Goal: find the biaxial strain in the (001) plane that gives Ni3PtSi4 (Pm) a volume per atom of 12.80 Å³, to within 0.01 Å³. Method: PET-OMat-S in UPET 0.3.1. Runs are possible only at -2.4, -1.6, -0.8 and 0 %.

Starting at 0 % gives 12.98 Å³. We try -1.6 % next, because the value is too high and stretching a crystal usually gives it more volume. The run gives 12.80 Å³. Close enough. The search stops after two runs.